Finding a target band gap among crystals of three elements

Among 10 crystals of three elements, which one has a band gap of 2.99 eV to within 0.10 eV? We calculate the band gap with r2SCAN+rVV10 in VASP 6.6.1, taking one candidate at a time. Before these calculations, the structures were relaxed with a different method, PBEsol. For every candidate we already know the mean atomic mass, as given in the following table.

| candidate | mean atomic mass (u) |
|---|---|
| Hf3TiO8 (Immm) | 59.28 |
| KBeSb (P6_3mc) | 56.62 |
| BaHgPb (C2/m) | 181.71 |
| TaNbN2 (P321) | 75.47 |
| SiGe3O8 (P2/m) | 31.16 |
| NiPd2Pt (Pmm2) | 116.65 |
| AgBiS2 (R-3m) | 95.24 |
| Si3Ge4Sn3 (Cm) | 73.09 |
| ZnCo2Ge (Heusler) | 63.97 |
| TlAg2I3 (Cmcm) | 133.47 |

To guide the choice, we rely on earlier results for crystals of three elements: in these, a higher mean atomic mass is mostly found together with a smaller band gap.

1. Starting with AgBiS2, we obtain a band gap of 0.67 eV.
2. To raise the value, the next candidate is SiGe3O8, with a lower mean atomic mass, namely 31.16 u. Its result is 2.95 eV.

This value lies within the tolerance of the target, so this crystal is the one we were looking for.